The Debye temperature of crystals that contain tellurium: a search for a wanted value

Here we search 8 crystals that contain tellurium for a Debye temperature of 273 K, allowing 5 K. The calculations use PET-OMAD-S in UPET 0.3.1 and treat one candidate at a time.

From earlier calculations, the mean nearest-neighbour distance of each candidate is already known. The values are listed below.

| candidate | mean nearest-neighbour distance (Å) |
|---|---|
| Cd2Pb2TeSe2S (Pm) | 2.8078 |
| Cd2Pb2TeSe2S (Pc) | 2.7960 |
| Zn5CdTe3S3 (P3m1) | 2.4401 |
| K4Li4TeS3 (I4mm) | 2.7632 |
| Bi3SbTe3Se3 (Cm) | 2.9308 |
| Al3GaTe2S4 (Cm) | 2.3383 |
| Mg2ZnCdHg2Te6 (Pmn2_1) | 2.7451 |
| SnTe (NiAs type) | 3.1650 |

Earlier results for crystals that contain tellurium show that those with a larger mean nearest-neighbour distance mostly have a lower Debye temperature. We use this to guide the choice of candidates.

1. Our starting candidate is Cd2Pb2TeSe2S (Pc). Its Debye temperature turns out to be 130 K.
2. Since the value is too low, the next candidate should have a smaller mean nearest-neighbour distance. We take Al3GaTe2S4, with 2.3383 Å, which gives 270 K.

With this, the target of 273 K is met, and the search among the crystals ends.